### Which of the crystals of space group Cm has the mean nearest-neighbour distance I was after

Which of 12 crystals of space group Cm has a mean nearest-neighbour distance of 2.442 Å, within 0.030 Å? I worked through them one at a time with MACE-MPA-0 calculations in MACE.

These are the candidates and their mean atomic mass, which I already had.

\begin{tabular}{lr}
\hline
candidate & mean atomic mass (u) \\
\hline
W5Si6Ge4 & 91.88 \\
MgMnGe2N4 & 35.07 \\
KNaPt4Se3S3 & 97.96 \\
Y2AlBN4 & 33.95 \\
SiGe3 & 61.49 \\
Si7Ge5 & 46.65 \\
AlGa2InSbAs3 & 78.47 \\
La3Al3N2O6 & 44.41 \\
Co2Ni3Cu & 59.58 \\
Al3Ga2InN6 & 34.94 \\
GaAlN2 & 31.18 \\
ScBAs2 & 51.40 \\
\hline
\end{tabular}

Among crystals of space group Cm, a higher mean atomic mass has mostly gone with a larger mean nearest-neighbour distance in earlier results. I relied on that when picking candidates.

First I calculated Y2AlBN4 and got 1.803 Å. That is too low. The next candidate has a higher mean atomic mass. It is AlGa2InSbAs3, at 78.47 u, and it gives 2.526 Å. With the value too high, the next candidate is SiGe3, with a lower mean atomic mass (61.49 u). It yields 2.428 Å. This crystal is the one I was searching for.